At which strain along [110] under uniaxial stress does MgGa4CdO8 (F-43m) have a transverse strain of 0.67 %, within 0.07 %? The calculations below, done with GFN1-xTB in tblite, answer this. Settings other than -2, -1, +1 and +2 % cannot be run.

The first setting is +1 %. The result is -0.36 %.

The value so far is too low. Since a crystal that is stretched in one direction usually shrinks across it, the next run was -1 %, which gave 0.35 %.

From a straight line through the last two points, the target falls at about -1.9 %. At -2 %, the nearest setting, the result is 0.69 %.

This lies within the tolerance of the target, which ends the search.